Which biaxial strain in the (001) plane gives SnPbTeS (Pmm2) the wanted in-plane stress

The aim was to find the biaxial strain in the (001) plane at which the in-plane stress of SnPbTeS (Pmm2) reached 1.13 GPa, within 0.20 GPa. Calculations with r2SCAN in VASP were used. Runs were possible only at -3, -1.5, +1.5 and +3 %.

Run 1 was made at −3 % and gave −2.63 GPa. The last value came out too low. As more stretching needs more tensile stress, the appropriate side was clear, and −1.5 % produced −1.27 GPa. The last two results, joined by a straight line, pointed to about +1.1 %. The nearest setting was +1.5 %, which gave 1.16 GPa. The result fell inside the tolerance, so no further runs were made. The search took three runs.